**Si (diamond): pressure against volume per atom**

The pressure of Si (diamond) should come to −2.6 GPa, within 0.7 GPa. Runs with revPBE+D4 in VASP 6.6.1 search for the volume per atom that gives it. The only available settings are 19.612, 19.761, 20.568, 20.971 and 21.375 Å³.

A first run at 20.568 Å³ yields −4.2 GPa.

Because a smaller volume means a higher pressure, a value that is too low points to 19.761 Å³ as the next setting. It gives −0.9 GPa.

The target of −2.6 GPa falls between the results for 19.761 Å³ and 20.568 Å³, and neither is close enough. The best available is 20.568 Å³, with −4.2 GPa. Interpolating linearly between the two gives about 20.18 Å³.